Using LAMMPS and MEAM, we sought the biaxial strain in the (001) plane at which the in-plane stress of Cu4Pd (P4_2/m) comes to -3.3 GPa, with a tolerance of 0.3 GPa. The possible settings are -2.4, -1.2, +1.2 and +2.4 %, and no others.

First result: -1.5 GPa, at -1.2 %. The value so far is too high. Since more stretching needs more tensile stress, the next setting is -2.4 %, which gives -3.4 GPa. This lies close enough to the target of -3.3 GPa, and the search is complete after two runs. By interpolation, the value -3.3 GPa itself lies at about -2.34 %.